Matching a desired effective electron mass within crystals that contain germanium

Calculations with PBE in VASP were performed for one candidate at a time, in order to identify among 12 crystals that contain germanium one whose effective electron mass is 0.56 mₑ, within 0.01 mₑ. The following table gives the band gap of the candidates, taken from earlier calculations.

| candidate | band gap (eV) |
|---|---|
| Ge5Te3SeS (Cm) | 0.6 |
| YInGe2O7 (C2) | 2.7 |
| MgGeN2 (Pna2_1) | 2.6 |
| SiGeO4 (P6_3) | 4.2 |
| HfSi3GeSnN8 (Pm) | 2.0 |
| Si2Ge3SnN8 (P1) | 1.8 |
| SiGeSn2O8 (Imm2) | 1.4 |
| Ge3Sn3N8 (C2) | 0.4 |
| SiGe3S8 (C2) | 1.6 |
| NaAgGeO3 (Pmm2) | 0.4 |
| ScInGe2O7 (C2) | 2.8 |
| ZrHfGe2O8 (C222) | 2.8 |

In the search, use was made of the tendency, seen in earlier results for crystals that contain germanium, of a larger band gap to go mostly with a larger effective electron mass.

First, Ge5Te3SeS was calculated, yielding an effective electron mass of 0.19 mₑ. As the value fell short of the target, ScInGe2O7, whose band gap is larger at 2.8 eV, was calculated next and gave 0.36 mₑ. This result is too low, so a candidate with a larger band gap was taken next: SiGeO4, with a band gap of 4.2 eV. It gave 0.55 mₑ. Since the result corresponds to the target of 0.56 mₑ, this crystal was taken as the one sought.